The target is a density of states near the Fermi level of 0.50 states/eV per atom, within 0.02 states/eV per atom, and the candidates are 16 crystals that contain iron. Calculations with TPSS in VASP are run for one of them at a time. The geometry of each crystal comes from an earlier relaxation with PBEsol.

We already know the mean atomic mass of all candidates, as follows.

```
candidate           structure  mean atomic mass (u)
ScNbFe2Mo2               Imm2                    74
MnFeNi6                P4/mmm                    58
ZrFeH2                   Cmmm                    37
Fe2CoPt                  Cmmm                    91
MnFePdPt                 Pmmm                   103
Fe2CoPd                  Cmmm                    69
FeCo                     R-3m                    57
Li2Fe2AsP                P4mm                    39
LiFeP                  P4/nmm                    31
Fe3Pt2                 I4/mmm                   112
Fe2Ni2Pt3Ir              Pmmm                   126
Lu2AlFeO6                I4/m                    53
SrZrFe2O6              P4/mmm                    39
FeCoNi6                  Pmm2                    58
LaFeO3       cubic perovskite                    49
Fe2CoCu                  Cmmm                    59
```

Earlier results for crystals that contain iron show that those with a higher mean atomic mass mostly have a higher density of states near the Fermi level, and this guides the choice.

We start with Fe2CoPd, which gives 0.82 states/eV per atom. Since the value is too high, we pick a candidate with a lower mean atomic mass. That is LiFeP, at 31 u, which yields 0.51 states/eV per atom. So this is the crystal in question, and no further candidates need to be checked.